For ZnCd3Se4 (Pmm2), the share of Se replaced by S is sought at which the Young's modulus comes to 51.8 GPa (within 0.4 GPa). Calculations with PET-OMat-S+D3(BJ) in UPET 0.3.1 were used for this. The available settings are limited to 0, 25, 50, 75 and 100 %.

A first calculation was made at 100 %, giving 53.1 GPa.

75 % was taken next, giving 51.0 GPa. This follows because the first run, made at an extreme setting, was too high, so only settings on one side were left. Neither 75 % nor 100 % gives a result within tolerance, although the target of 51.8 GPa lies between them and no setting exists in between. The nearer of the two is 75 %, at 51.0 GPa. Interpolating linearly, the target would be reached at about 85 %.